Using PBE in VASP, I calculate the formation energy of one candidate at a time, looking among 14 crystals of space group P-4m2 that contain silicon for a value of −0.70 eV/atom within 0.10 eV/atom.

The table below lists the volume per atom of every candidate, taken from earlier calculations.

```
candidate      volume per atom (Å³)
TaSiC2                         12.5
Hf2CoNi3Si4                    13.6
Lu2TaNbSi4O16                  11.0
TiSiGe2                        23.7
ZrHfSi2O8                      10.5
La2FeMoSi2                     21.3
ZrHf2SiO8                      10.9
V4Si3Sb5                       17.7
SiGe3                          22.8
Hf2CoPt3Si4                    15.4
HfSiO4                         10.4
La2Mn3FeSi4                    16.9
GeSiC2                         11.3
Ca3LaSi8                       21.1
```

I rely on a trend from earlier results for crystals of space group P-4m2 that contain silicon: those whose volume per atom is larger mostly have a formation energy that is higher. The search begins with TiSiGe2, with a formation energy of 0.35 eV/atom. Above the target, so the next candidate should have a smaller volume per atom. Ca3LaSi8, at 21.1 Å³, gives −0.44 eV/atom. The result is above the target. Next is V4Si3Sb5, whose volume per atom is smaller at 17.7 Å³. It gives −0.13 eV/atom. The result of V4Si3Sb5 moved away from the target, against the rule of thumb, so the volume per atom is not all that counts. A crystal with a smaller volume per atom is required, as the last value is too high. Hf2CoPt3Si4, whose volume per atom is 15.4 Å³, yields −0.73 eV/atom. This crystal fits the requirement. Search complete.